Among 12 crystals of four elements, I looked for one with a Young's modulus of 70.41 GPa within 10.00 GPa, calculating the Young's modulus with PET-OMAD-S in UPET for one candidate at a time.

Earlier calculations provide the mean nearest-neighbour distance for each of the candidates. These values are collected in the table below.

\begin{tabular}{lrr}
\hline
candidate & structure & mean nearest-neighbour distance (Å) \\
\hline
Ti3Nb2CN4 & R3m & 2.134 \\
K4ZnBiAs & R3m & 3.000 \\
MgCu2GeSe4 & I-4 & 2.406 \\
ScGaInN3 & P-3m1 & 2.208 \\
SrGeTeS6 & P-31c & 2.449 \\
ZnHg3Te2Se2 & Cm & 2.609 \\
Al2In3Sb3P2 & Imm2 & 2.597 \\
CdCu2SnSe4 & Ama2 & 2.429 \\
Zn2P3C2N & Cc & 1.639 \\
MgSiAsP & I2\_12\_12\_1 & 2.355 \\
Ta2NbV3C6 & P-6 & 2.016 \\
AlIn3Sb3P & Pmm2 & 2.673 \\
\hline
\end{tabular}

Within crystals of four elements, earlier calculations show that the Young's modulus mostly moves against the mean nearest-neighbour distance, such that a larger mean nearest-neighbour distance means a lower Young's modulus. The search followed this trend.

The search opened with ZnHg3Te2Se2, which yielded 39.59 GPa. The value falls short of the target. I therefore chose a candidate with a smaller mean nearest-neighbour distance, namely SrGeTeS6 (2.449 Å), and obtained 48.07 GPa. A straight line through the last two results puts the target at a mean nearest-neighbour distance of about 2.027 Å. Of the remaining candidates, Ta2NbV3C6 comes closest, at 2.016 Å, and it gave 292.26 GPa. Drawing a straight line through the two most recent points, I expect the target at a mean nearest-neighbour distance of roughly 2.409 Å. I therefore calculated MgCu2GeSe4, whose mean nearest-neighbour distance of 2.406 Å is the closest left, and obtained 60.98 GPa. This agrees with 70.41 GPa within the tolerance, so no further candidates needed to be examined.